Among 10 crystals of space group I4/mmm, the search looks for one whose longitudinal speed of sound comes to 7.06 km/s, give or take 0.10 km/s, calculating candidates one by one with r2SCAN in the unnamed code. The table below gathers the volume per atom of each candidate, taken from earlier calculations.

```
candidate    volume per atom (Å³)
Al4Pt                        15.4
Y3InN4                       14.2
ThRu2Ge2                     18.2
Ta3NbC4                      11.1
BaCu2S2                      19.1
Zr2HfCN2                     12.2
Na4MgTe2Cl2                  25.7
TiCo2Si2                     12.6
Hf2Nb2C3                     13.4
HfTi2N3                      10.3
```

Past results for crystals of space group I4/mmm suggest that a larger volume per atom mostly comes with a lower longitudinal speed of sound. The search leans on that tendency when picking candidates.

The search starts with Na4MgTe2Cl2, which gives 3.94 km/s. The value lies below the target. A smaller volume per atom is needed, and Al4Pt, with 15.4 Å³, gives 5.45 km/s. The result falls short, which calls for a crystal with a smaller volume per atom. The choice falls on HfTi2N3, at 10.3 Å³, and the calculation gives 7.83 km/s. Joining the last two results with a straight line points to a volume per atom of about 12.0 Å³. Among those still untried, Zr2HfCN2 (12.2 Å³) is nearest, and its result is 7.43 km/s. A linear estimate places the target at a volume per atom of around 14.0 Å³, so the next candidate is Y3InN4, whose volume per atom is 14.2 Å³. It gives 7.06 km/s. With that, the target of 7.06 km/s is met within the tolerance, and the search has found its crystal after five runs.